### Matching a set longitudinal speed of sound within a group of crystals that contain chromium

Among 17 crystals that contain chromium, one with a longitudinal speed of sound of 9.145 km/s (tolerance 0.200 km/s) is sought. Each candidate is calculated in turn with PET-OMat-S in UPET. Earlier calculations give the mean nearest-neighbour distance of each candidate:

```
candidate  structure  mean nearest-neighbour distance (Å)
NbCrN2         P-6m2                                2.118
TiCrSe2        P-3m1                                2.609
Ti4CrWN6        C2/m                                2.091
CrMo3N2         C2/m                                2.038
Ti4NbCrN6      P-3m1                                2.117
CrWSi4          Cmmm                                2.544
Hf2CrMoN4       P4mm                                2.136
CrNiB8          C2/m                                1.790
CrSi2         I4/mmm                                2.468
Nb2CrWN2        P4mm                                2.131
NbCrMo2N4       P2/m                                2.139
CrW2MoC4          Cm                                2.149
CrFePt2       P4/mmm                                2.660
HfTi2CrN4       Cmmm                                2.126
TiCrN2         Fd-3m                                2.081
Ta2CrMoP4         Pm                                2.451
Ti3CrAlN5         Cm                                2.030
```

Among crystals that contain chromium, a larger mean nearest-neighbour distance has mostly gone with a lower longitudinal speed of sound in earlier results, and the choice follows this.

For NbCrN2, tried first, the longitudinal speed of sound comes out at 8.100 km/s. Below the target, so a smaller mean nearest-neighbour distance is needed: Ti3CrAlN5, at 2.030 Å, gives 9.108 km/s. So this crystal is the one sought.